### A step-by-step screen of films that contain aluminium for a wanted ionisation energy

This search asks which of 14 films that contain aluminium reaches an ionisation energy of 4.65 eV, with a tolerance of 0.06 eV. The calculations use r2SCAN+rVV10 in VASP and treat the candidates one by one. For these calculations we started from crystal structures that had been relaxed with r2SCAN.

For each candidate we also know the band gap from previous calculations. These values are collected in the following table.

| candidate | crystal structure | film | band gap (eV) |
|---|---|---|---|
| Al3SbAs2(11-20) | P3m1 | 10.3 Å | 0.87 |
| Sc2AlN3(001) | I4/mmm | 19.6 Å | 0.51 |
| AlGa2As3(11-20) | P3m1 | 10.0 Å | 1.06 |
| ScAl2GaO6(10-10) | P-3m1 | 10.9 Å | 2.96 |
| InAlSb2(11-20) | R3m | 11.2 Å | 0.83 |
| Al2SbAs(11-20) | R3m | 6.3 Å | 0.37 |
| AlBSbN(11-20) | P3m1 | 5.1 Å | 0.28 |
| AlInAs2(11-20) | R3m | 8.4 Å | 1.53 |
| Al2InSbAs2(100) | Imm2 | 10.5 Å | 0.86 |
| Al2CO(11-20) | P-6m2 | 6.9 Å | 2.66 |
| GaAlAs2(11-20) | R3m | 8.0 Å | 1.38 |
| AlBN2(11-20) | P3m1 | 8.6 Å | 3.15 |
| AlBSb2(11-20) | R3m | 8.0 Å | 0.58 |
| AlGaS3(010) | Cc | 12.8 Å | 2.54 |

To choose among the candidates, we rely on earlier results for films that contain aluminium. In those, a larger band gap has mostly been accompanied by a higher ionisation energy.

To get started, we calculate AlBN2(11-20) and obtain 5.36 eV. This is too high, so we next try a crystal with a smaller band gap: AlGaS3(010), whose band gap is 2.54 eV. It gives 6.71 eV. The result for AlGaS3(010) has moved away from the target, against our rule of thumb, which shows that the band gap is not all that matters. We continue the search from here. To bring the value down toward the target, we pick a crystal with a smaller band gap, namely AlBSbN(11-20) with 0.28 eV. It yields 4.64 eV. That is close enough to 4.65 eV, which makes this crystal the one we wanted. We needed three runs to find it.